The Young's modulus across crystals that contain arsenic: finding a match

Our goal is a crystal with a Young's modulus of 98.71 GPa, within 2.00 GPa, among 11 crystals that contain arsenic. With PET-OMAD-S+D3(BJ) in UPET, we calculate one candidate at a time until we find one.

Before starting, we gather the volume per atom of each candidate from earlier calculations in the following table.

| candidate | volume per atom (Å³) |
|---|---|
| Al2AsP (P-4m2) | 21.061 |
| Al2GaSbAs2 (I-4m2) | 24.068 |
| AsPTe2Se (R3m) | 22.981 |
| TiRhAs (half-Heusler) | 16.001 |
| As2Te2S (R3m) | 23.021 |
| Al4B3As6N (R3m) | 16.504 |
| As2Te2Se (R-3m) | 24.097 |
| Ga4In4As3P5 (Amm2) | 22.934 |
| AlIn2SbAs2 (Imm2) | 27.485 |
| Ga5As4P (R3m) | 21.487 |
| SbAsTe2Se (P2_1/m) | 26.013 |

The choice of candidates is guided by earlier results for crystals that contain arsenic, in which a larger volume per atom mostly comes with a lower Young's modulus. The calculation for As2Te2S, our first candidate, yields 57.71 GPa. Since we are below the target, the next candidate should have a smaller volume per atom. We choose Al4B3As6N, whose volume per atom is 16.504 Å³, and get 110.58 GPa. Too high. A crystal with a larger volume per atom should bring us closer, so we try Ga5As4P with 21.487 Å³, which gives 99.41 GPa. This is the crystal we wanted, found after three runs.